Determination of the strain along [010] under uniaxial stress at which Ta2FeBiO8 (Cm) attains a given density

The density of Ta2FeBiO8 (Cm) is to be brought to 8.26 g/cm³, with a tolerance of 0.01 g/cm³, by varying the strain along [010] under uniaxial stress. All values are obtained from PBEsol calculations in VASP. The settings at which a calculation may be performed are restricted to -1, 0, +1 and +2 %.

The first run, at 0 %, gives 8.23 g/cm³. It is known that stretching a crystal usually lowers its density. With the current value too low, the setting is therefore moved to -1 %, and 8.27 g/cm³ is obtained. The target of 8.26 g/cm³ is thus met within the tolerance, and the search is complete after two runs. From interpolation between the runs, the setting for exactly 8.26 g/cm³ is estimated to be about -0.75 %.